Which of 12 crystals of space group Cm has a band gap of 0.679 eV, within 0.090 eV? The band gap is calculated for one candidate at a time with revPBE in Quantum ESPRESSO. Structure relaxation had been done beforehand with PBE. Known values of mean atomic mass for all candidates:

```
candidate	mean atomic mass (u)
GaIn5Sb5P	107
Si5SnC6	28
Hf2Pt2SeS7	88
TiNbVO6	32
TiNbSiGe	60
Hf3W4Si5	118
BaSr2CdFe2O6	53
Zn3TeSeS	72
Al4GaInN6	31
Ga3InO6	42
ScGa3O6	35
MgCdSn2O6	47
```

Earlier results for crystals of space group Cm show that those with a higher mean atomic mass mostly have a smaller band gap. This guides the choice.

The first calculation, for Hf3W4Si5, gives a band gap of 0.000 eV. To raise the value, the next choice has a lower mean atomic mass: GaIn5Sb5P, with 107 u, giving 0.000 eV. This is too low, so the next candidate has a lower mean atomic mass: Hf2Pt2SeS7, at 88 u. It gives 0.664 eV. Hf2Pt2SeS7 meets the target with 0.664 eV, after three runs.